# Tuning the lattice parameter b of Sb2Te3 (R-3m) by share of Te replaced by Se

At what share of Te replaced by Se does Sb2Te3 (R-3m) attain a lattice parameter b of 4.12 Å, to within 0.01 Å? Calculations with PET-OMat-S+D3(BJ) in UPET are used to answer this. Within this study, a crystal can be evaluated at 0, 33.3, 66.7, 83.3 and 100 % only.

A first calculation is made at 33.3 % and returns 4.20 Å. The result lies above the target. To establish which way to proceed, the calculation is repeated at 0 %, with the result 4.29 Å. A straight line through the last two results reaches the target at about 63 %. The nearest available setting, 66.7 %, gives 4.11 Å. The result lies within the tolerance, so the search is concluded.